Objective: a density of 7.046 g/cm³ ± 0.200 g/cm³ among 12 crystals of space group I4/mmm that contain sulfur. Method: PET-MAD-S 1.6 in UPET, one candidate per run.

The known mean atomic mass of each candidate is listed below.

| candidate | mean atomic mass (u) |
|---|---|
| Pb8Te4Se3S | 152.31 |
| In5Te3S2 | 102.10 |
| Pb3Te2S | 151.48 |
| Ta2S5 | 74.60 |
| ZnSn3Se2S2 | 80.45 |
| Ge5Te4S | 90.56 |
| Mg3ZnSe2S2 | 45.04 |
| Ga2TeS2 | 66.23 |
| Cd3Te2S | 104.08 |
| In2TeS2 | 84.27 |
| BaCu2S2 | 65.71 |
| BaS2 | 67.15 |

Among crystals of space group I4/mmm that contain sulfur, a higher mean atomic mass has mostly gone with a higher density in earlier results, and the search uses this to choose the next candidate.

1. The first candidate is ZnSn3Se2S2. Its density comes out as 5.563 g/cm³.
2. This is too low, so a crystal with a higher mean atomic mass is next: Cd3Te2S, with 104.08 u. It gives 6.668 g/cm³.
3. The result is too low. Pb3Te2S, with a higher mean atomic mass (151.48 u), follows and gives 7.762 g/cm³.

Search stopped. Judging by the results and the rule that guided the search, the mean atomic mass of the wanted crystal should lie between 104.08 u and 151.48 u. None of the candidates left untried has a mean atomic mass in that range. The closest result came from Cd3Te2S, at 6.668 g/cm³. In total, three runs were made.